The task is to find the pressure at which SiGeO4 (P2_1) has a volume per atom of 12.57 Å³, within 0.10 Å³. Calculations with r2SCAN in VASP provide the answer. For this task, you pick your runs from 0, 2, 4 and 8 GPa and from nothing else.

At 4 GPa, the first calculation yields 13.52 Å³. The current value is too high. From physics we know that pressure lowers the volume per atom, so 8 GPa is the sensible next choice. It yields 12.51 Å³. The value is within the tolerance, and the search ends after two runs. Exactly 12.57 Å³ corresponds to about 7.76 GPa, interpolated between the runs.